At which biaxial strain in the (001) plane does the density of SrTiO3 (cubic perovskite) come to 5.003 g/cm³, within a tolerance of 0.007 g/cm³? To answer this, a series of SevenNet-l3i5+D3(BJ) calculations was run in SevenNet 0.13.0. Calculations are available only at -1, -0.5, 0, +0.5 and +1 %, so the answer can be given only in terms of these settings.

Starting at 0 %, the first run returns 5.071 g/cm³. It is established that stretching a crystal usually lowers its density. As the value found up to this point is too high, the search continued at +1 %, where the calculation gave 5.002 g/cm³. With this value inside the tolerance, the search is complete, having taken two runs in total. If one interpolates between the runs, exactly 5.003 g/cm³ is expected at about +0.986 %.